I searched for the strain along [100] under uniaxial stress that gives TiAg (P4/nmm) a Fermi velocity of 3.626 ×10⁵ m/s, accepting a deviation of 0.040 ×10⁵ m/s. All runs used LDA with SIESTA. Calculations can only be run at the following settings: -1.5, -0.75, 0, +0.75 and +1.5 %.

At +0.75 %, the calculation gives 4.294 ×10⁵ m/s. Too high, but with only one run the direction is unknown. A run at +1.5 % gave 4.443 ×10⁵ m/s. Reversing the direction, the calculation at 0 % yielded 4.101 ×10⁵ m/s. A straight line through the last two runs reaches the target at about -2.08 %. The nearest available setting is -1.5 %, which gave 3.612 ×10⁵ m/s. This lies within the tolerance, so the search ends here.